Sought: the pressure that gives Al3InAs2P2 (R3m) a mean nearest-neighbour distance of 2.40 Å, within 0.01 Å. All runs were made with PBE+D3 in SIESTA. No settings other than 0, 1, 2 and 4 GPa were considered in the calculations.

The value obtained in the first run, at 0 GPa, is 2.44 Å. The next run used 1 GPa, which gave 2.43 Å. This setting was chosen on the side indicated by physics, since pressure usually brings the atoms closer together and the preceding value was too high. By a linear estimate from the last two runs, the target lies at about 4.0 GPa. The run is made at the nearest available setting, 4 GPa, and gives 2.40 Å. This value lies within the tolerance, so the search was concluded after three runs.